Locating a crystal of required minimum direct gap among crystals of three elements

Problem: from 14 crystals of three elements, find a crystal with a minimum direct gap of 1.61 eV (tolerance 0.08 eV). The minimum direct gap is computed with vdW-DF-cx in SIESTA for one candidate at a time. The table below gives the mean nearest-neighbour distance of every candidate, taken from earlier calculations.

```
candidate	structure	mean nearest-neighbour distance (Å)
Bi2Te2Se	R-3m	3.08
Ge2TeSe	R-3m	2.88
ZnPbS2	R3m	2.48
CsPbBr3	cubic perovskite	3.21
HfPbO3	cubic perovskite	2.24
BiTeCl	P6_3mc	3.01
GaAlSb2	P-4m2	2.68
CaZrF6	Fm-3m	2.05
AlB2N3	Cm	1.56
Cd4TeSe3	Cm	2.66
SnSeS	P3m1	2.68
ScB2N3	Fmm2	1.56
MgGeO2	P4mm	2.03
BiSeCl	P6_3mc	2.90
```

For crystals of three elements, earlier results suggest that a larger mean nearest-neighbour distance usually comes with a smaller minimum direct gap, so the choice follows that trend. We start with HfPbO3, which gives 2.43 eV. A candidate with a larger mean nearest-neighbour distance should bring the value down. The next one is Cd4TeSe3, whose mean nearest-neighbour distance is 2.66 Å, and it gives 0.47 eV. Linear estimate from the last two results: the target should lie at a mean nearest-neighbour distance near 2.42 Å. The closest remaining candidate is ZnPbS2, with 2.48 Å. Its result is 1.55 eV. This matches the target of 1.61 eV within the tolerance. The crystal sought has been found.